### Locating a prescribed band gap among crystals of four elements

Target: a band gap of 1.378 eV within 0.100 eV. Candidates: 13 crystals of four elements. Calculations: PBEsol, FLEUR MaX-R8.1, one at a time. The geometries used here come from a relaxation with r2SCAN.

Candidates and their known mean atomic mass:

```
candidate    structure  mean atomic mass (u)
Mg2ZnCdO4       P4/mmm                    36
GaInSbP           P3m1                    84
ZrTiGe2O8         Immm                    34
SrTiZnNi2         Amm2                    64
Al3GaSb2As2       Amm2                    68
BaSn2PbO6       P4/mmm                    68
Li2ZrTeO6           R3                    33
HfTi2IrSi4          Pm                    72
AlGa2InAs4       P-42m                    73
Mg2GeSnO6           R3                    34
CuAgPdSb         F-43m                   100
Cs2TeBrF6        Fm-3m                    59
TiTaNbRu3         P4mm                   104
```

In earlier results for crystals of four elements, the band gap is mostly smaller where the mean atomic mass is higher. This is used to select among the candidates.

The first candidate is BaSn2PbO6. Its band gap: 1.061 eV. Since the last result is too low, the next candidate has a lower mean atomic mass: Cs2TeBrF6, at 59 u, giving 0.000 eV. With Cs2TeBrF6, the result moved away from the target. The rule of thumb fails here, so mean atomic mass is not the only factor. The search continues. Since the last result is too low, the next candidate has a lower mean atomic mass: Li2ZrTeO6, at 33 u, giving 3.149 eV. Too high, so a crystal with a higher mean atomic mass is next: ZrTiGe2O8, with mean atomic mass 34 u. It gives 1.383 eV. The target is 1.378 eV, and this crystal meets it. Total: four runs.